# The biaxial strain in the (0001) plane at which Na3SbSeS3 (R3m) attains a given volume per atom

The biaxial strain in the (0001) plane is sought at which Na3SbSeS3 (R3m) has a volume per atom of 24.732 Å³, within 0.040 Å³, using calculations with PBE in the unnamed code. Calculations are available only at -2.25, -1.5, -0.75 and 0 %.

The initial run at −1.5 % yields 24.384 Å³. Since stretching a crystal usually gives it more volume and the present value is too low, 0 % is the natural next setting. It yields 24.813 Å³.

The results at −1.5 % and 0 % bracket the target. A run at −0.75 %, between the two, gives 24.596 Å³. The search ends without a match. The settings −0.75 % and 0 % are neighbours whose results bracket the target of 24.732 Å³, though both miss the tolerance. The closest result is that of 0 %, at 24.813 Å³, and a linear estimate puts the target at about −0.28 %.

All runs are collected in the table below, in chronological order.

```
strain (%)  volume per atom (Å³)
−1.5                      24.384
0                         24.813
−0.75                     24.596
```